The biaxial strain in the (010) plane is varied until the calculated volume per atom of HfSnO4 (P2_1/m) comes within 0.010 Å³ of 11.637 Å³. All runs use PBEsol in VASP 6.6.1. Runs are restricted to the settings -1, -0.5, 0, +0.5 and +1 %.

The initial run is made at 0 % and gives 11.526 Å³.

At this stage the result was too low. It is known that stretching a crystal usually gives it more volume. Accordingly, the search moved to +1 %, where the calculated value was 11.667 Å³.

The target lies between the results at 0 % and +1 %, so the next run is made at +0.5 %, between them. It gives 11.597 Å³.

The search ended without a matching setting. The results for +0.5 % and +1 %, adjacent among the available settings, bracket the target of 11.637 Å³, yet both lie outside the tolerance. The nearest result, 11.667 Å³, belongs to +1 %, and a straight line between the two results reaches the target at approximately +0.79 %.